### Search over strain along [001] under uniaxial stress for a given mean nearest-neighbour distance of RbNaHI (P4mm)

This section determines, by SevenNet-0 calculations in SevenNet, the strain along [001] under uniaxial stress that brings the mean nearest-neighbour distance of RbNaHI (P4mm) to 2.7116 Å with a tolerance of 0.0008 Å. Only the settings -1, 0, +1 and +2 % are available for these runs.

Run one is made at 0 % and gives 2.7160 Å.

The value so far is too high. Since stretching a crystal usually moves its atoms apart, the next setting lies on the side this indicates, and -1 % gives 2.7118 Å.

This is within tolerance of the target, so the search ends here.